At which shear strain between [010] and [001] does AgAuPt2 (P2/m) attain a mean nearest-neighbour distance of 2.7757 Å (tolerance 0.0008 Å)? This is addressed with PBEsol calculations performed in VASP 6.6.1. Calculations are available only at the following settings: 0, +1.8, +3.6 and +5.4 %.

At +1.8 %, the initial calculation yields 2.7821 Å. Since the value is too high and its dependence on the setting is unknown, a second point at +3.6 % is calculated: 2.7752 Å. This meets the target of 2.7757 Å within tolerance, and the search stops.